The search covers 11 crystals that contain gallium, looking for one with a transverse speed of sound of 2.386 km/s, within 0.030 km/s. Each candidate is calculated separately with PET-MAD-S 1.6+D3(BJ) in UPET.

Each candidate's volume per atom has been calculated before. The values are as follows.

| candidate | structure | volume per atom (Å³) |
|---|---|---|
| Al3Ga3Sb3AsP2 | P31m | 24.556 |
| Ga6In6Sb9As2P | P1 | 29.458 |
| Ga2InSbAs2 | P3m1 | 26.211 |
| AlGa2Sb3 | P3m1 | 28.630 |
| Al2Ga3Sb3As2 | Imm2 | 26.089 |
| AlGaInSb3 | P3m1 | 30.584 |
| Ga3As2P | P3m1 | 21.591 |
| AlGa4Sb5 | I-4 | 28.550 |
| Ga3InP4 | P-43m | 21.233 |
| Ga3In2SbAs4 | I-4m2 | 25.725 |
| GaSb | wurtzite | 28.421 |

Earlier results for crystals that contain gallium show that those with a larger volume per atom mostly have a lower transverse speed of sound. This guides the choice of the next candidate.

1. For Al2Ga3Sb3As2, the first candidate, the result is 2.606 km/s.
2. Since the result is too high, the search turns to GaSb, whose volume per atom is larger at 28.421 Å³. Its result is 2.371 km/s.

GaSb meets the target with 2.371 km/s, after two runs.